**Screening crystals that contain tantalum for a specified density**

Candidates: 15 crystals that contain tantalum. Target: a density of 8.05 g/cm³, within 0.30 g/cm³. Method r2SCAN, code VASP, one candidate per run. The table below lists the mean atomic mass already known for each candidate.

\begin{tabular}{lr}
\hline
candidate & mean atomic mass (u) \\
\hline
TaSi2 (cubic Laves) & 79.04 \\
TaCo3 (Cu3Au type) & 89.44 \\
TaAs (rock salt) & 127.94 \\
Ta2N3 (Pnma) & 80.78 \\
Ta2O5 (Pmmm) & 63.13 \\
TaC (rock salt) & 96.48 \\
TaSn (P4/mmm) & 149.83 \\
TaAgO3 (R-3c) & 67.36 \\
Ta3N (I4/mmm) & 139.21 \\
Ta3Si (P4\_2/n) & 142.73 \\
Ta2Si (I4/mcm) & 129.99 \\
TaO4F (I-4) & 43.99 \\
Ta3Se (P6\_3/mmc) & 155.46 \\
Ta3C2 (P-3m1) & 113.37 \\
Ta2H (C2/m) & 120.97 \\
\hline
\end{tabular}

For crystals that contain tantalum, previous results link a higher mean atomic mass to a higher density in most cases, which informs the next choice.

The first candidate is Ta2H, with a calculated density of 15.78 g/cm³. Too high. The next choice is TaO4F, whose mean atomic mass is lower at 43.99 u. It yields 7.16 g/cm³. A linear estimate from the last two results gives a mean atomic mass of about 51.94 u. The closest remaining candidate is Ta2O5 (63.13 u), which yields 8.01 g/cm³. This crystal meets the criterion, so no further candidates are checked.